Calculations with PBE+U in VASP are used to find, among 11 crystals of four elements, one whose effective electron mass equals 0.13 mₑ within 0.03 mₑ. One candidate is calculated at a time. All calculations start from structures previously relaxed with PBE. Each candidate's band gap has already been calculated. The values are given in the table below.

<table>
<tr><th>candidate</th><th>band gap (eV)</th></tr>
<tr><td>TiMn2SnO6 (R3)</td><td>1.885</td></tr>
<tr><td>La2ScAlO6 (P4/mmm)</td><td>2.942</td></tr>
<tr><td>ScInCu2O4 (P-31m)</td><td>1.514</td></tr>
<tr><td>ZrHf2TiO8 (P2)</td><td>3.256</td></tr>
<tr><td>ZrHf2SiO8 (P2)</td><td>3.696</td></tr>
<tr><td>ZrHf2GeO8 (P2)</td><td>3.661</td></tr>
<tr><td>Ba2SrHf3O9 (P4/mmm)</td><td>3.621</td></tr>
<tr><td>Zn6Hg2SeS7 (P3m1)</td><td>0.848</td></tr>
<tr><td>HfTiMn2O6 (R3)</td><td>2.774</td></tr>
<tr><td>Zn2GeSnO6 (R3)</td><td>1.476</td></tr>
<tr><td>ScInCu2O4 (P312)</td><td>1.475</td></tr>
</table>

For crystals of four elements, earlier results indicate that band gap and effective electron mass mostly rise together. Candidates with a larger band gap are therefore expected to have a larger effective electron mass. The first candidate is La2ScAlO6, with an effective electron mass of 0.66 mₑ. As the result exceeds the target, the next candidate should have a smaller band gap. ScInCu2O4 (P-31m), with 1.514 eV, yields 0.55 mₑ. To bring the result down, a crystal with a smaller band gap is chosen, namely Zn6Hg2SeS7 at 0.848 eV, and it yields 0.13 mₑ. The result is close enough to 0.13 mₑ, so this is the crystal that was looked for. The search took three runs.